The task is to find, among 10 point defects in crystals that contain selenium, one with a change in volume per atom of 0.562 % to within 0.100 %. Candidates are calculated one by one with PBE+D3(BJ) in the unnamed plane-wave code. For each candidate, the distance to the site's neighbours has already been calculated. The values are as follows.

```
candidate	crystal structure	defect	mean distance to neighbours (Å)
NbWSe4	P-6m2	6.25% Cl	2.4830
MoSe2	R3m	7.14% Cl, −0.75% biaxial strain in the (0001) plane	2.4783
VSe2	CdI2 type	As-doped, +1.5% biaxial strain in the (0001) plane, cell of 24 atoms	2.4955
NbSnSeS3	P3m1	Ta-doped, cell of 24 atoms	2.4978
Hf2Sn2Se3S5	Cm	As-doped, cell of 24 atoms	2.6685
ZrPtSe2S2	P-3m1	P-doped, cell of 48 atoms	2.5555
Zr2TeSe2S	P3m1	P-doped, cell of 36 atoms	2.5150
HfTaTeSe3	Pm	12.5% Y	2.7774
BiSb3Te5Se	R3m	N-doped, cell of 40 atoms	2.1672
Nb2W2Se3S5	P3m1	I-doped, cell of 36 atoms	2.7886
```

For point defects in crystals that contain selenium, earlier calculations indicate that the change in volume per atom is mostly larger where the distance to the site's neighbours is larger. The selection of candidates follows this trend.

1. N-doped BiSb3Te5Se is taken first. Its change in volume per atom is -1.943 %.
2. The result falls short of the target. The next candidate is therefore P-doped Zr2TeSe2S, whose distance to the site's neighbours is larger at 2.5150 Å, and it yields 0.628 %.

The result falls within the tolerance of the target, so this is the crystal being sought.